Matching a wanted volume per atom among crystals of four elements

To find a volume per atom of 16.66 Å³, within 0.50 Å³, among 10 crystals of four elements, we calculate the volume per atom of single candidates in turn, with PBE in VASP 6.6.1.

The table below lists the mean atomic mass of each candidate, which is already known.

```
candidate    structure  mean atomic mass (u)
Zr2HfNi3Sn3       Imm2                    99
Gd8Se3SO8        P-3m1                    83
Ba2Sn2SO5         Pmmm                    62
MnCr4FeB4         P4/m                    36
Ga8Sb3As2P3         Pm                    73
Nb2VNi2Pd7        Pmmn                    92
Na2TaNbO6       P4/mmm                    42
Al2InB3N6         P3m1                    24
Pr4V7Ge4Sn2       C2/m                    85
Co2NiSiGe        P-6m2                    55
```

Among crystals of four elements, a higher mean atomic mass has mostly gone together with a larger volume per atom in earlier results, and this guides our choice.

The search opens with Co2NiSiGe. Its volume per atom is 12.39 Å³. The result is below the target. We therefore try Gd8Se3SO8, with a higher mean atomic mass of 83 u, and obtain 18.05 Å³. The last two results, joined by a straight line, reach the target at a mean atomic mass of roughly 76 u. Ga8Sb3As2P3, with 73 u, is the nearest candidate left, and its result is 24.81 Å³. The result for Ga8Sb3As2P3 moved away from the target, against the rule of thumb, so the mean atomic mass is not all that counts. We continue the search. Since we are above the target, we choose a crystal with a lower mean atomic mass. Ba2Sn2SO5, at 62 u, gives 16.74 Å³. This is the crystal we were looking for, and the search ends here after four runs.